### Finding the right entropy at 298 K among crystals that contain tellurium

We want a crystal with an entropy at 298 K of 37.86 J/(K·mol of atoms), within 0.70 J/(K·mol of atoms), from a list of 11 crystals that contain tellurium. Method: PET-OMAD-S, program: UPET, one candidate per run. We already have the mean atomic mass for all candidates, listed here:

```
candidate	mean atomic mass (u)
RhTe2 (Pa-3)	119.4
LiIn2AgTe4 (I-4)	106.9
SnTe (R3m)	123.2
AgInTe2 (R-3m)	119.5
MgTe (rock salt)	76.0
La2PTe (P4/mmm)	109.1
Ca4TeS3 (Pm-3m)	48.0
Mg4Te3Se (Cm)	69.9
Zn4TeS3 (P-43m)	60.7
YTe (WC type)	108.3
ZnTe (wurtzite)	96.5
```

In earlier results for crystals that contain tellurium, those with a higher mean atomic mass mostly showed a higher entropy at 298 K. So we lean on the mean atomic mass when choosing.

ZnTe goes first and gives 41.15 J/(K·mol of atoms). Too high, so we chose Mg4Te3Se, with a lower mean atomic mass of 69.9 u. It gives 38.21 J/(K·mol of atoms). That matches 37.86 J/(K·mol of atoms) within the tolerance, so this is our crystal.